Finding a crystal with a chosen electron affinity among films that contain arsenic

Out of 13 films that contain arsenic, the goal is one with an electron affinity of 5.0 eV, within 0.1 eV. Candidates are calculated one after another with PBEsol in the unnamed code.

Here are the band gaps of the candidates, taken from calculations done before:

| candidate | crystal structure | film | band gap (eV) |
|---|---|---|---|
| AlIn4As2P3(11-20) | R3m | 6.2 Å | 0.52 |
| AlGa4InAs2P4(010) | Cm | 17.8 Å | 0.73 |
| FeAsSe(010) | P2_1/c | 5.8 Å | 0.18 |
| CdGeAsP(11-20) | R3m | 8.1 Å | 0.20 |
| Sc5Al5In10As4N16(010) | – | 8 Å, As at the surface | 1.06 |
| Ca4As2O(100) | I4/mmm | 9.0 Å | 0.75 |
| CuSiAsS(11-20) | R3m | 3.8 Å | 1.21 |
| Ga2AsN(11-20) | R3m | 7.1 Å | 0.52 |
| AlGa4As3P2(100) | I-4m2 | 5.9 Å | 0.17 |
| ZnAl4As4Se(11-20) | R3m | 6.0 Å | 0.35 |
| Ga3In2As5(11-20) | R3m | 6.2 Å | 0.28 |
| AlGaAsN(11-20) | P3m1 | 7.0 Å | 0.92 |
| MgBe2As2(11-20) | P-3m1 | 3.8 Å | 1.76 |

What helps in picking candidates is that, for films that contain arsenic, earlier results mostly pair a larger band gap with a smaller electron affinity.

I started with Sc5Al5In10As4N16(010), which gives 4.5 eV.

We are below the target, so I chose AlGa4InAs2P4(010), which has a smaller band gap (0.73 eV). The calculation gives 4.4 eV.

With AlGa4InAs2P4(010) the value went the wrong way, which shows that the band gap is not the only factor. To bring the value up, the next candidate needs a smaller band gap. That is ZnAl4As4Se(11-20), with 0.35 eV, which gives 5.0 eV.

So this crystal is the one, found after three runs.